At which thickness of a film with (10-10) faces does the electron affinity of AlAuO2 (P6_3/mmc) come to 4.65 eV, within 0.01 eV? The following runs with PBE in VASP 6.6.1 settle this. In this workflow the setting can take the values 5.1, 7.6, 10.2 and 12.7 Å and nothing in between.

We start at 7.6 Å and obtain 4.59 eV.

The value is too low. With only one run we cannot tell the direction, so we try 5.1 Å next and get 4.48 eV.

That moved us away from the target. We turn around and try 10.2 Å, which gives 4.63 eV.

That step helped but did not reach the target. A run further on, at 12.7 Å, gives 4.65 eV.

The result is within the tolerance, which ends the search.